Calculations with PBE+D3(BJ) in SIESTA 5.4.2 were used to determine the pressure at which CaMg3H8 (Immm) attains a mean nearest-neighbour distance of 1.9316 Å, within 0.0040 Å. Only the settings 0, 1.5, 3, 4.5 and 6 GPa are accessible in the present set of runs.

Starting from 0 GPa, we obtain 1.9506 Å. At this stage the result was too high. It is known that pressure usually brings the atoms closer together, so 1.5 GPa was chosen next, giving 1.9298 Å.

After two runs, the setting 1.5 GPa gives 1.9298 Å, which meets the target of 1.9316 Å. By interpolation between the calculated points, 1.9316 Å is attained at about 1.37 GPa.